**Status of the search among crystals that contain sulfur for a wanted quasiparticle mass enhancement**

The question is which of 10 crystals that contain sulfur has a quasiparticle mass enhancement of 1.98, within 0.04. I answer it by calculating the candidates one after another with PBEsol+DMFT in w2dynamics 1.1.5 on the bands of Quantum ESPRESSO 7.5. All structures were relaxed beforehand with PBEsol, and I kept them fixed for the calculations reported here. The DMFT results are for the paramagnetic state at 600 K.

Earlier calculations already provide the maximum lasting d-shell moment of each candidate. I list these values here.

| candidate | max. lasting moment of a d shell (μB) |
|---|---|
| Mn2NiS4 (C2/m) | 1.191 |
| Fe4SeS5 (C2) | 0.247 |
| NbS (NiAs type) | 0.145 |
| NiS (NiAs type) | 0.183 |
| FeRh2S4 (C2/m) | 0.835 |
| Nb2S5 (C2/m) | 0.073 |
| Fe4Se3S3 (R32) | 0.506 |
| Ti3NiS6 (R-3) | 0.252 |
| ZnCu3S4 (P-43m) | 0.036 |
| Ti3CoS6 (R-3) | 0.656 |

Earlier results for crystals that contain sulfur indicate that the quasiparticle mass enhancement tends to be larger when the maximum lasting d-shell moment is larger, so I chose candidates with this in mind. First I calculated NbS, and the quasiparticle mass enhancement is 1.12. The value is below the target. I therefore chose FeRh2S4, with its larger maximum lasting d-shell moment of 0.835 μB, and got 1.96. This is the crystal I was looking for, so the search ends after two runs.